Among 16 crystals that contain calcium, we look for a maximum zone-centre phonon frequency without LO shift of 183.5 cm⁻¹ within 20.0 cm⁻¹. Candidates are run one after another with PBE in GPAW.

The table below lists the mean nearest-neighbour distance for each candidate, as known from earlier calculations.

\begin{tabular}{lrr}
\hline
candidate & structure & mean nearest-neighbour distance (Å) \\
\hline
Ca2Sn & antifluorite & 3.278 \\
CaClF & P4/nmm & 2.577 \\
Ca2ZrSnO6 & P4/mmm & 2.201 \\
CaCdF4 & P4/mmm & 2.379 \\
CaInAu2 & Heusler & 3.058 \\
CaGa2GeTe & P6\_3mc & 2.711 \\
CaPbO2 & P-6m2 & 2.489 \\
BaCaHf2O6 & Pmm2 & 2.186 \\
BaCa2AsP & P4mm & 2.876 \\
SrCaTeS & R3m & 3.038 \\
CaAl2SiPb & P3m1 & 2.701 \\
Ca2HN & P-3m1 & 2.479 \\
CaCdSeS & Pmm2 & 2.653 \\
CaCuF3 & P2/m & 1.989 \\
Ca4TeCI2 & C2/m & 2.798 \\
CaCoO2 & P4/mmm & 2.057 \\
\hline
\end{tabular}

Among crystals that contain calcium, a larger mean nearest-neighbour distance has mostly gone with a lower maximum zone-centre phonon frequency without LO shift in earlier results, and the search uses this as a guide.

We start with CaCoO2, which gives 600.4 cm⁻¹. The value lies above the target. Next is Ca4TeCI2, whose mean nearest-neighbour distance of 2.798 Å is larger, and it gives 426.4 cm⁻¹. Above target, so we choose a larger mean nearest-neighbour distance. Ca2Sn (3.278 Å) gives 169.4 cm⁻¹. Here the search ends, since this is the crystal that was looked for.